**Finding the biaxial strain in the (001) plane that gives In2AsP (P-4m2) a set minimum optical phonon frequency**

For In2AsP (P-4m2), we search for the biaxial strain in the (001) plane that brings the minimum optical phonon frequency to 30 cm⁻¹. A result within 1 cm⁻¹ counts as a match. The method is GFN1-xTB, and the program is tblite. Only the following settings are possible for the runs: -1.2, 0, +1.2 and +2.4 %.

The first result, at 0 %, is 33 cm⁻¹.

This is too high. One run does not show which way to go. So we make a second run at -1.2 %. It gives 30 cm⁻¹. So the target of 30 cm⁻¹ is met within the tolerance. It took two runs.